Goal: a density of 4.843 g/cm³ for SrTiO3 (P6_3/mmc), within 0.010 g/cm³, by varying the biaxial strain in the (0001) plane. All runs use rigid-ion Morse in LAMMPS. Only the settings 0, +1.2, +2.4 and +3.6 % are available for runs.

A first run at +1.2 % yields 4.757 g/cm³. The current value is too low. Since stretching a crystal usually lowers its density, the next run uses 0 %, which gives 4.845 g/cm³. The tolerance is met, which completes the search after two runs.